### Which of the crystals that contain sodium has the wanted minimum direct gap

Goal: among 12 crystals that contain sodium, find one whose minimum direct gap is 0.94 eV within 0.20 eV. Calculations use PBE in GPAW, one crystal at a time. All crystal structures had been relaxed with PBEsol before these calculations.

We already have the mean atomic mass for each crystal, listed below.

| candidate | structure | mean atomic mass (u) |
|---|---|---|
| Na4I2O | I4/mmm | 51.7 |
| NaY2CuS4 | Cmcm | 49.1 |
| Na2ZnSiO4 | C222_1 | 25.4 |
| NaScTi2O6 | P4/mmm | 26.0 |
| Na4AgCl5 | Immm | 37.7 |
| NaSi | C2/c | 25.5 |
| KNaTiO3 | C2/c | 26.3 |
| KNaF2 | R-3m | 25.0 |
| Na2TeH2O | Pm | 31.9 |
| Na2MoSnO6 | R-3 | 35.7 |
| BaNaP | P-62m | 63.8 |
| NaLiSb2F12 | R-3m | 31.3 |

Among crystals that contain sodium, mean atomic mass and minimum direct gap mostly move in opposite directions: a higher mean atomic mass tends to mean a smaller minimum direct gap. This guides our choice.

The search begins with Na2MoSnO6. The result is 2.48 eV. Too high. Next is NaY2CuS4, whose mean atomic mass is higher, at 49.1 u. The result is 1.00 eV. The result meets the target of 0.94 eV, so this is our crystal.